Which of 15 crystals of space group P4mm that contain copper has an elastic constant C44 of 117.10 GPa, within 3.00 GPa? Candidates are calculated one by one with MACE-MPA-0 in MACE 0.3.16.

Volume per atom of the candidates, from earlier calculations:

| candidate | volume per atom (Å³) |
|---|---|
| BaYCuRuO5 | 13.4 |
| MnCu3Sb2 | 17.0 |
| NiCu2Ag | 13.3 |
| Co3Ni4Cu3 | 11.3 |
| YTaCu2Si4 | 15.8 |
| Al2NiCuRu2 | 12.9 |
| AlCu2Ag | 14.0 |
| CuPtRuMo9 | 15.3 |
| TiCuAgRu | 15.1 |
| CoCu2Pt | 12.8 |
| CoCuPtMo9 | 14.9 |
| Cu2AgPt | 14.4 |
| Mn2Cu2SbAs | 16.1 |
| Al2CuRh | 14.0 |
| CoCu3Sb2 | 15.6 |

Earlier results on crystals of space group P4mm that contain copper show a trend: where volume per atom is larger, elastic constant C44 is mostly lower. Candidates are chosen with this in mind.

MnCu3Sb2 is run first and gives 26.12 GPa.

This lies below the target. A crystal with a smaller volume per atom is tried next: Al2NiCuRu2, at 12.9 Å³. The result is 112.23 GPa.

A straight line through the last two results puts the target at a volume per atom of about 12.7 Å³. Closest remaining: CoCu2Pt (12.8 Å³), giving 102.92 GPa.

CoCu2Pt breaks the rule of thumb. Other factors besides volume per atom matter here. Result too low. Next candidate Co3Ni4Cu3, volume per atom 11.3 Å³, smaller than before. Result 116.87 GPa.

This crystal meets the target within tolerance. The search stops here.